# Locating the share of O replaced by N at which ScInSi2O7 (C2) reached the desired lattice parameter b

For ScInSi2O7 (C2), the aim was to find the share of O replaced by N at which the lattice parameter b came to 8.6990 Å, to within 0.0040 Å. This was done by calculations with SevenNet-0, using SevenNet 0.13.0. Only the settings 0, 4.76, 7.14 and 14.29 % were open to calculation.

A first run was made at 0 %. It gave 8.6872 Å. The opening run sat at the limit of the available settings and fell short of the target. With every remaining setting lying on one side, 4.76 % followed and gave 8.7000 Å. It fell within the tolerance, so the search stopped at this point.